Finding the biaxial strain in the (001) plane that gives TiMo3N4 (P2/m) a target mean nearest-neighbour distance

The goal is the biaxial strain in the (001) plane that brings the mean nearest-neighbour distance of TiMo3N4 (P2/m) to 2.173 Å, within 0.002 Å. We calculate with r2SCAN in VASP. For this question, the data set offers runs at 0, +1.5, +3 and +4.5 % and nowhere else.

Starting at 0 %, the calculation gives 2.150 Å.

The current value is too low, and stretching a crystal usually moves its atoms apart. The search therefore continues with +3 %, where it finds 2.174 Å. This lies within the tolerance, so the search stops.